# Selection by mean nearest-neighbour distance within a set of crystals that contain cadmium

The question is which of 11 crystals that contain cadmium has a mean nearest-neighbour distance of 2.58 Å, within 0.04 Å. The mean nearest-neighbour distance is calculated one candidate at a time with PET-OMat-S in UPET.

Each candidate's mean atomic mass is already known. The table below shows these values.

| candidate | structure | mean atomic mass (u) |
|---|---|---|
| MgZnCd2Te4 | P222_1 | 103 |
| Zn3CdO4 | P3m1 | 47 |
| Cd3Pd3Sb2 | Pm | 113 |
| CdSiN2 | R3m | 42 |
| CdNiO2 | R-3m | 51 |
| Cd8Te7S | Pmmm | 114 |
| Cd5Te2S3 | R3m | 91 |
| Zn5CdSeS5 | P3m1 | 57 |
| CdPbTe2 | Pmc2_1 | 144 |
| ZnCdNi4O8 | I-4 | 39 |
| In2CdO4 | spinel | 58 |

Earlier results indicate a rule for crystals that contain cadmium. Those with a higher mean atomic mass mostly show a larger mean nearest-neighbour distance. The search relies on this rule.

Candidate one is Cd8Te7S. Its calculated mean nearest-neighbour distance is 2.95 Å. The result exceeds the target. So we choose Cd5Te2S3, whose mean atomic mass is lower at 91 u. Its result is 2.63 Å. The target is lower than this result. A candidate with a lower mean atomic mass is therefore chosen. In2CdO4, at 58 u, gives 2.22 Å. The search ends here without a match. The results so far and the search rule place the wanted crystal at a mean atomic mass between 58 u and 91 u. None of the untried candidates has a mean atomic mass in that range. The closest result was that of Cd5Te2S3, at 2.63 Å.